Determination of the biaxial strain in the (001) plane at which GaInP2 (P-4m2) attains a prescribed in-plane stress

It is asked at which biaxial strain in the (001) plane the in-plane stress of GaInP2 (P-4m2) reaches 1.9 GPa, within 0.2 GPa. The question is answered by calculations with PBE in VASP 6.6.1. The settings open to calculation are restricted to -2, -1, +1 and +2 %.

The search is begun at +1 %, where 1.0 GPa is obtained. Because the current result is too low and more stretching needs more tensile stress, the search proceeds to +2 %. The value found there is 1.9 GPa. Since this falls within the tolerance, the search is complete, two runs having been made.